**Which biaxial strain in the (001) plane brings TaNbMo2 (Heusler) to the wanted density?**

At which biaxial strain in the (001) plane does the density of TaNbMo2 (Heusler) come to 11.48 g/cm³, within 0.01 g/cm³? We run SevenNet-0 calculations in SevenNet 0.13.0 to find out. At present the workflow accepts just the settings -3, -2, -1 and 0 %.

The first result is 11.39 g/cm³, at 0 %.

The last run leaves the value too low. It is known that stretching a crystal usually lowers its density. Accordingly, the next run takes -2 %, giving 11.52 g/cm³.

Drawing a straight line through the last two results, we expect the target at about -1.4 %. The closest setting we can use is -1 %, which gives 11.46 g/cm³.

The search ends without a match. Settings -2 % and -1 % are neighbours and enclose 11.48 g/cm³, yet both miss the tolerance. Of the two, -1 % gives the closer value, 11.46 g/cm³, and a linear estimate places the target near -1.3 %.

All runs so far appear in the following table in the order in which they were made.

```json
[
  {"strain (%)": 0, "density (g/cm³)": 11.39},
  {"strain (%)": -2, "density (g/cm³)": 11.52},
  {"strain (%)": -1, "density (g/cm³)": 11.46}
]
```